Question: which of 9 crystals of three elements has an effective electron mass of 0.48 mₑ, within 0.01 mₑ? We calculate the effective electron mass with PBEsol in Quantum ESPRESSO 7.5, one candidate at a time.

For every candidate, the band gap is available from earlier calculations. They are listed below.

```
candidate  structure  band gap (eV)
GeSnS4           I-4          1.975
AlInP2         F-43m          1.176
Al2SbAs       Pmn2_1          0.776
Cd2SeS           R3m          0.568
Cs4I3Br        Im-3m          3.886
Si2As2O       Cmc2_1          0.992
La4Y2O9           R3          3.951
Hf2ZnO5         Cmcm          3.970
CaZnS2          Pmmn          2.138
```

Earlier results for crystals of three elements show that those with a larger band gap mostly have a larger effective electron mass. That guides the choice here. The first run, for La4Y2O9, gives 1.06 mₑ. Too high. So next a crystal with a smaller band gap: Si2As2O, whose band gap is 0.992 eV. It gives 0.37 mₑ. A linear estimate puts the required band gap at about 1.464 eV. Among the remaining crystals AlInP2, at 1.176 eV, is nearest. Its result is 0.27 mₑ. That is further off, although the band gap of AlInP2 pointed the other way. So the band gap is only a guide. The search continues. Since that is too low, we pick a crystal with a larger band gap, namely CaZnS2 at 2.138 eV. It gives 0.48 mₑ. This crystal meets the condition, and the search ends here.